Crystals of space group Imm2: looking for a suitable Debye temperature

The question was which of 13 crystals of space group Imm2 has a Debye temperature of 248.0 K, to within 10.0 K. I calculated the Debye temperature for one candidate at a time with PET-OMAD-S in UPET 0.3.1.

From earlier calculations, the mean nearest-neighbour distance of each candidate is as follows:

| candidate | mean nearest-neighbour distance (Å) |
|---|---|
| Al5Sb3As2 | 2.5285 |
| BeCd4Te3Se2 | 2.6258 |
| SiSn8C | 2.5997 |
| Mg3Se2S | 2.4906 |
| Ti2WMoCN | 2.0353 |
| AlNiCu | 2.4883 |
| HfTaMoC3 | 2.2135 |
| GaIn4N5 | 2.0755 |
| Si8GeC | 2.2446 |
| Zn3TeSeS | 2.4308 |
| Si9Sn | 2.3700 |
| Ga2In3As4P | 2.5274 |
| Si2Ge3Sn | 2.4309 |

Among crystals of space group Imm2, a larger mean nearest-neighbour distance usually goes with a lower Debye temperature, at least in earlier results. That steered which candidates I picked.

For SiSn8C, the first candidate, the Debye temperature came out as 186.5 K. Being below the target, this pointed towards a smaller mean nearest-neighbour distance, so I took Mg3Se2S next, with a mean nearest-neighbour distance of 2.4906 Å, and got 242.2 K. This crystal fits the target, so no further candidates needed checking.